This entry searches 11 crystals of four elements for one with a formation energy of −0.4091 eV/atom, allowing 0.0700 eV/atom. I calculate candidates in turn with PBEsol, using VASP.

The following table shows the mean nearest-neighbour distance of the candidates, as obtained in earlier calculations.

| candidate | structure | mean nearest-neighbour distance (Å) |
|---|---|---|
| Al3GaB2N6 | P3m1 | 1.73 |
| VZn2BO6 | R3 | 1.65 |
| AlGa7As5P3 | Pm | 2.39 |
| Fe6CoNiB8 | C2 | 1.95 |
| Y3Al3Ga2N8 | Cm | 2.13 |
| Ba6LiBiN2 | P-6m2 | 2.90 |
| In2Ag2Au3Bi3 | C2/m | 2.82 |
| ScCu2IN2 | P-6m2 | 2.15 |
| GaAgTeSe | Cc | 2.53 |
| ZrAg2WO6 | R-3 | 2.03 |
| Be2Cd4Se3S3 | P3m1 | 2.37 |

For crystals of four elements, earlier results suggest that a larger mean nearest-neighbour distance mostly goes with a higher formation energy, and the choice of candidates follows this. The first candidate is Be2Cd4Se3S3, and its formation energy comes out as −0.5695 eV/atom. Since the value is too low, a larger mean nearest-neighbour distance is needed. GaAgTeSe has 2.53 Å and gives −0.3106 eV/atom. A linear estimate from the last two results gives a mean nearest-neighbour distance of about 2.47 Å. The closest remaining candidate is AlGa7As5P3 (2.39 Å). Its result is −0.3572 eV/atom. The search is complete after three runs, since this crystal is the one that was looked for.